The question is which of 13 crystals that contain scandium has a band gap of 1.381 eV, within 0.100 eV. I calculated the band gap with PBEsol in GPAW, one candidate at a time. The crystal structures were relaxed beforehand with a different method, PBE.

Known mean atomic mass for all candidates:

```
candidate    structure  mean atomic mass (u)
YSc2N3            Immm                  36.8
NaSc2AuO4         C2/m                  46.7
YSc2AlN4          Cccm                  32.7
Sc5InN6           C2/m                  35.3
ScAl2GaSiO8         Cm                  25.0
Y2ScInN4        I4/mmm                  49.2
ScAgSe2         P4/mmm                  77.7
ScGa2B3N6         P3m1                  25.1
Y2Sc3AlN6         P3m1                  35.3
Sc2AlBiO6           R3                  42.2
ScAl2GaN4         P4mm                  28.1
Li2ScTaCo4        R-3m                  59.4
ScAuGe          P6_3mc                 104.9
```

The earlier results for crystals that contain scandium point to a trend: a higher mean atomic mass mostly goes along with a smaller band gap. That's what guides the choice here.

Y2ScInN4 comes first, at 0.464 eV. Since the result is below the target, I picked a crystal with a lower mean atomic mass, YSc2AlN4 with 32.7 u, and got 0.374 eV. YSc2AlN4 went in the opposite direction to what the mean atomic mass suggested, so the mean atomic mass is only a rough guide. Since the result is below the target, I picked a crystal with a lower mean atomic mass, ScAl2GaSiO8 with 25.0 u, and got 3.425 eV. From the last two results, a linear estimate gives a mean atomic mass of about 30.2 u. Of the remaining crystals, ScAl2GaN4 is nearest with 28.1 u. Its result is 0.707 eV. That's below the target. Next is ScGa2B3N6, whose mean atomic mass is lower at 25.1 u, and it gives 1.327 eV. This one meets the target of 1.381 eV, so the search ends here after five runs.